At which thickness of a film with (100) faces does the net spin moment per atom of KMnP (P4/nmm) come to 0.760 μB, within 0.010 μB? We answered this with PBE calculations in Quantum ESPRESSO 7.5. Only 3.8, 5.7, 7.6 and 9.5 Å are available as settings for the runs.

The run at 3.8 Å gives 1.080 μB. Since the first run used an extreme setting and came out too high, the search could only continue in one direction. 5.7 Å was next and gave 0.847 μB. We went further in the same direction, to 7.6 Å. This gives 0.792 μB. The value moved toward the target but did not reach it. The next run, at 9.5 Å, gives 0.756 μB. The target was 0.760 μB, and this result is within the tolerance. The search ended after four runs.